At which shear strain between [100] and [010] does the mean nearest-neighbour distance of ZrTi3Si4 (Pm) come to 2.4822 Å, within a tolerance of 0.0020 Å? Calculations with PBE, carried out in Quantum ESPRESSO 7.5, are used to answer this. Runs were possible at 0, +1.8, +3.6 and +5.4 % only, and the discussion below is confined to these settings.

At +3.6 %, the initial calculation yields a value of 2.4941 Å.
This value is above the target, and a single run does not reveal in which direction the setting should change. A second calculation is therefore made at +5.4 %, giving 2.4816 Å.
This is sufficiently close to the target value of 2.4822 Å, and the search ends here.
Interpolation between the calculated points indicates that exactly 2.4822 Å would correspond to a setting of about +5.31 %.